Among 11 crystals of three elements I want to find one with a band gap of 4.05 eV, within 0.10 eV. The band gap is computed with PBEsol+D3(BJ) in GPAW 26.7.0 for one candidate after another. I should add that the structures themselves were relaxed earlier with r2SCAN, not with the method used for these values.

What I have to start with is the mean atomic mass of each candidate, listed below.

```
candidate                 mean atomic mass (u)
ZnSiO3 (R-3c)                            28.29
NaZnP (P4/nmm)                           39.78
Al3SbAs2 (Cm)                            58.76
ZnAl2O4 (spinel)                         26.19
MgZnO2 (R3m)                             30.42
GaIn2Bi3 (I-4m2)                        154.38
SrZn2As2 (P-3m1)                         73.64
KGeI3 (cubic perovskite)                 98.49
Al6Sb5As (Cm)                            70.47
Rb2SnI6 (P2_1/c)                        116.78
CuInS2 (I-42d)                           60.62
```

Earlier results for crystals of three elements show that those with a higher mean atomic mass mostly have a smaller band gap. I use this to guide my choice.

Starting with ZnSiO3, I get 2.51 eV. The value falls short, so I look for a lower mean atomic mass and pick ZnAl2O4, at 26.19 u. Its result is 4.00 eV. That meets the target 4.05 eV within the tolerance, so the search ends with this crystal.